We look for the biaxial strain in the (0001) plane that brings the Poisson's ratio of MgZnO2 (P3m1) to 0.3490, allowing a deviation of 0.0008. The runs are PBEsol calculations carried out in Quantum ESPRESSO. Calculations are available only at -1.5, -0.75, 0, +0.75 and +1.5 %, so the answer has to be chosen from among these settings.

At 0 %, the first run gives a value of 0.3548. This is too high, and with a single run it is not clear which way to go, so a second run is made at +0.75 %. It gives 0.3514.

A straight line through the last two runs reaches the target at about +1.28 %. The nearest available setting is +1.5 %, which gives 0.3486. That is close enough to the target, and the search is complete after three runs.